This memo describes a search among 10 crystals of space group Amm2 that contain nitrogen for a crystal whose maximum zone-centre phonon frequency without LO shift is 1149 cm⁻¹, within 20 cm⁻¹. Each candidate is calculated in turn with r2SCAN in the unnamed code. Previous calculations provide the mean nearest-neighbour distance for all candidates, summarised here.

```
candidate,mean nearest-neighbour distance (Å)
SnPN3,1.7207
Ta2MoCN2,2.0617
ZrTi3N2,2.1077
CsSN,2.0849
SiPN3,1.6601
CsCN,1.8688
GePN3,1.6818
Ta2NbCN2,2.0993
Ti3SiN2,2.0957
Al3InN4,1.9180
```

In earlier results for crystals of space group Amm2 that contain nitrogen, the mean nearest-neighbour distance and the maximum zone-centre phonon frequency without LO shift mostly move in opposite directions, so that a larger mean nearest-neighbour distance tends to mean a lower maximum zone-centre phonon frequency without LO shift. The candidates are picked with this in mind. We start with Ta2NbCN2, which gives 763 cm⁻¹. Since the value is too low, the next choice is Al3InN4, with a smaller mean nearest-neighbour distance of 1.9180 Å. The result is 752 cm⁻¹. For Al3InN4, the value moved away from the target rather than toward it. The mean nearest-neighbour distance is therefore not all that counts, and the search goes on. Since the value is too low, the next choice is SnPN3, with a smaller mean nearest-neighbour distance of 1.7207 Å. The result is 1098 cm⁻¹. A straight line through the last two results puts the target at a mean nearest-neighbour distance of about 1.6916 Å. Of the candidates left, GePN3 comes nearest, at 1.6818 Å, and it gives 1117 cm⁻¹. This is too low, so the next candidate has a smaller mean nearest-neighbour distance: SiPN3, whose mean nearest-neighbour distance is 1.6601 Å. It gives 1150 cm⁻¹. With this result, the search for a crystal near 1149 cm⁻¹ is complete.